# Tuning the ionisation energy of WMoSe2S2 (single layer) by biaxial strain in its plane

The question is at which biaxial strain in its plane the ionisation energy of WMoSe2S2 (single layer) reaches 5.64 eV, within 0.01 eV. I answer it with HSE06@PBE calculations in GPAW. Before these calculations, all structures had been relaxed with PBEsol. Runs are available only at 0, +0.75, +1.5 and +2.25 %.

At 0 % the result is 5.61 eV. I began at one end of the available settings. The value was too low, so the only settings left to try were on one side, and I continued with +1.5 %. It gave 5.67 eV. From the last two runs, a linear estimate points to about +0.75 %, so I chose +0.75 % as the nearest available setting. It gives 5.64 eV. The result is within tolerance of the target, so no further runs are needed. Total: three runs.